**Value of strain along [001] under uniaxial stress giving a required volume per atom for Mn2FeGe (Ama2)**

For Mn2FeGe (Ama2), the strain along [001] under uniaxial stress is varied until the volume per atom is 11.62 Å³ within 0.01 Å³. All runs use SevenNet-0 in SevenNet. The settings open to calculation are -4.5, -3, -1.5 and 0 %, and no others.

The first run, at 0 %, gives 11.80 Å³.

The current value is too high. It is known that stretching a crystal usually gives it more volume. The next setting is therefore −1.5 %, giving 11.75 Å³.

By a straight line through the last two runs, the target lies near −5.4 %. At −4.5 %, the nearest available setting, the result is 11.62 Å³.

This meets the target within the tolerance. The search ends after three runs.